Screening crystals of three elements for a target value of the band gap

Among 11 crystals of three elements, one is sought whose band gap equals 4.127 eV within 0.100 eV. The candidates are calculated one after the other with HSE06@PBE in GPAW. The crystal structures had been relaxed with PBE before these calculations. The following table gives the mean atomic mass of all candidates, as known beforehand.

| candidate | structure | mean atomic mass (u) |
|---|---|---|
| SrSnSe2 | R-3m | 91.1 |
| Si2PbN4 | Cc | 45.6 |
| Cd5TeSe4 | I-4m2 | 100.6 |
| H4NF | P6_3mc | 6.2 |
| Al4SbAs3 | P-43m | 56.8 |
| MgSiN2 | I-42d | 20.1 |
| LiAgCl2 | Pmn2_1 | 46.4 |
| Na4AgCl5 | Immm | 37.7 |
| Pb8Te7Se | C2/m | 164.4 |
| Mg5CdO6 | C2/m | 27.5 |
| K6InAs3 | P2_1/m | 57.4 |

The choice is guided by earlier results for crystals of three elements: where the mean atomic mass is higher, the band gap mostly takes a smaller value. Starting with Cd5TeSe4, the calculated band gap is 1.049 eV. As the value falls short of the target, the next candidate should have a lower mean atomic mass. This is Na4AgCl5, at 37.7 u, which gives 4.169 eV. This lies within the tolerance, and the crystal is accordingly the one sought.